Finding the biaxial strain in the (110) plane that gives a target density for Si (diamond)

The aim is the biaxial strain in the (110) plane at which Si (diamond) has a density of 2.37 g/cm³ (tolerance 0.01 g/cm³). Runs were done with SCC-DFTB in DFTB+. There are no runs outside -3, -1.5, 0, +1.5 and +3 %, so intermediate settings cannot be checked.

Starting at 0 % gives 2.29 g/cm³. The value so far is too low. Since stretching a crystal usually lowers its density, the next setting to try is -3 %, which gives 2.39 g/cm³.

The target lies between the results at -3 % and 0 %, so next is -1.5 %: 2.34 g/cm³. Between -3 % and -1.5 % there is no other available setting, and the target, 2.37 g/cm³, lies between their results without either one being within the tolerance. -3 % comes closest with 2.39 g/cm³. Interpolating linearly gives roughly -2.4 % for the target.